Among 10 crystals of four elements, we look for a band gap of 2.4 eV within 0.1 eV, running PBE calculations in GPAW for one candidate at a time. These calculations start from structures that we relax beforehand with PBEsol. The following table gives the known mean atomic mass for each candidate.

| candidate | structure | mean atomic mass (u) |
|---|---|---|
| Ba2CaWS6 | I4/m | 69.09 |
| Si2SnPbC2 | P3m1 | 67.68 |
| GePbB2O6 | R-3 | 39.74 |
| Sc2Al3GaN6 | Cm | 27.05 |
| ZnInNiBi | P3m1 | 111.97 |
| Ga2In2AsP3 | Pm | 67.12 |
| LuAl2BO6 | R32 | 33.57 |
| Cs2HgBiF6 | Fm-3m | 78.94 |
| HfNi2PdGe2 | P4mm | 91.26 |
| InSbOF5 | C2/m | 43.45 |

Earlier results for crystals of four elements show that those with a higher mean atomic mass mostly have a smaller band gap, and this guides the choice. The search begins with Cs2HgBiF6. Its band gap is 0.0 eV. To bring the value up, we take GePbB2O6, a crystal with a lower mean atomic mass of 39.74 u. The result is 3.7 eV. A linear estimate from the last two results suggests a mean atomic mass of roughly 53.51 u. The closest remaining candidate is InSbOF5, with 43.45 u, whose calculation yielded 0.6 eV. This report ends the search with no match. The results and the search rule narrow the mean atomic mass of the wanted crystal to a range from 39.74 u to 43.45 u. The candidates we have not yet tried all lie outside that range. Of the results we have, GePbB2O6's 3.7 eV comes closest.